**Search for the strain along [001] under uniaxial stress that gives ScSnSe2I (I-4m2) the wanted mean nearest-neighbour distance**

At which strain along [001] under uniaxial stress does the mean nearest-neighbour distance of ScSnSe2I (I-4m2) reach 2.7387 Å, within 0.0008 Å? This was determined with PET-OMAD-S calculations in UPET 0.3.1. Runs are restricted to 0, +1, +2 and +3 %.

At 0 %, the initial value is 2.7330 Å.
So far the result is too low, and stretching a crystal usually moves its atoms apart. The search therefore moves to +1 %, where the value is 2.7385 Å.
This lies within the tolerance, so the search ends here.